The aim was to find, among 10 crystals that contain tellurium, one whose maximum zone-centre phonon frequency without LO shift is 196.5 cm⁻¹ to within 6.0 cm⁻¹, calculating candidates one after another with Stillinger-Weber in LAMMPS.

For each candidate the bulk modulus is already known from earlier calculations:

```
candidate,structure,bulk modulus (GPa)
Hg5TeSe2S2,I-4m2,54
Cd6TeSe3S2,Pm,54
Zn5HgTe5Se,P3m1,53
Hg5Te4Se,I-4,44
ZnHgTeS,P-4m2,67
Hg5TeSeS3,Imm2,57
Cd3TeSeS,P3m1,50
Hg8Te7Se,Pmm2,43
Hg3TeS2,I-4m2,56
ZnCdTe2,Pmc2_1,47
```

Among crystals that contain tellurium, a higher bulk modulus has mostly gone with a higher maximum zone-centre phonon frequency without LO shift in earlier results, and this guides which candidate to try. Starting with ZnHgTeS, we obtain 413.2 cm⁻¹. Since the result is too high, we chose Hg5Te4Se, whose bulk modulus is lower at 44 GPa, and obtained 199.6 cm⁻¹. The search ends with Hg5Te4Se, whose value of 199.6 cm⁻¹ meets the target after two runs.